## Screening films with (001) faces for a given net spin moment per atom

The task is to find, among 8 films with (001) faces, one with a net spin moment per atom within 0.060 μB of 0.749 μB. Each candidate requires a separate r2SCAN calculation in the unnamed plane-wave code. The geometries were taken from a prior relaxation with PBEsol. The density of states near the Fermi level of each candidate is known from earlier calculations and is listed below.

```
candidate	crystal structure	film	DOS within 0.2 eV of the Fermi level (states/eV per atom)
Mn2Fe3(001)	Fmmm	9.9 Å	1.01
SrVPbO4(001)	–	13 Å, Pb at the surface	0.36
Fe(001)	–	14 Å, Fe at the surface	0.78
AlGaCo(001)	–	8 Å, Ga at the surface	0.29
Ni2Pt(001)	–	12 Å, Ni at the surface	1.17
AlCo(001)	C2/m	7.8 Å	0.49
CrCoSi2(001)	P2_1	9.0 Å	0.45
FeMoSi2(001)	P2_1	4.7 Å	0.77
```

For films with (001) faces, earlier results indicate that the net spin moment per atom is mostly larger where the density of states near the Fermi level is higher. The search uses this as a guide. Calculation begins with SrVPbO4(001), which gives 0.143 μB. Too low. Next: AlCo(001), with a higher density of states near the Fermi level (0.49 states/eV per atom). Result: 0.551 μB. The value is below the target, which calls for a higher density of states near the Fermi level. Fe(001), at 0.78 states/eV per atom, gives 2.675 μB. Since the value lies above the target, FeMoSi2(001) is chosen for its lower density of states near the Fermi level of 0.77 states/eV per atom. It yields 0.788 μB. With this result the crystal matches the target of 0.749 μB within the tolerance, and the search stops.